# A target band gap among crystals of three elements

For 11 crystals of three elements, HSE06 calculations in VASP determine the band gap one crystal at a time until one matches 1.130 eV within 0.100 eV. The crystal structures come from an earlier relaxation with PBE+D3(BJ). We already know the mean atomic mass of every candidate, as the following table shows.

| candidate | structure | mean atomic mass (u) |
|---|---|---|
| Sn3Se4S2 | P-3m1 | 82 |
| MgGeO3 | P4mm | 29 |
| TaNbCl8 | C2 | 56 |
| Bi2SbS3 | P3m1 | 106 |
| CdSnO2 | P4mm | 66 |
| HfWSe4 | P-6m2 | 113 |
| AlGa5N6 | P-6m2 | 38 |
| WSeS | P3m1 | 98 |
| PtSnTe4 | P-3m1 | 137 |
| AgSbBr4 | P3m1 | 92 |
| Ag2ICl | P4mm | 95 |

Earlier results for crystals of three elements show that those with a higher mean atomic mass mostly have a smaller band gap. This guides the choice among the candidates.

The first candidate is HfWSe4, with a band gap of 0.000 eV. That is too low, so the next candidate has a lower mean atomic mass: Sn3Se4S2, at 82 u. It gives 1.211 eV. This is the crystal the search looks for, so the search stops.